The question is at what shear strain between [0001] and [11-20] the mean nearest-neighbour distance of ScAlGa2O6 (R3) equals 1.9373 Å, give or take 0.0004 Å. Each run is a SevenNet-l3i5 calculation in SevenNet 0.13.0. Only a fixed set of settings can be run here: 0, +1.5, +3 and +4.5 %.

At 0 %, the result is 1.9424 Å. Too high on the first run, at the edge of the range. Only one direction is left to search. With +3 %, the result is 1.9372 Å. This meets the target, and we stop.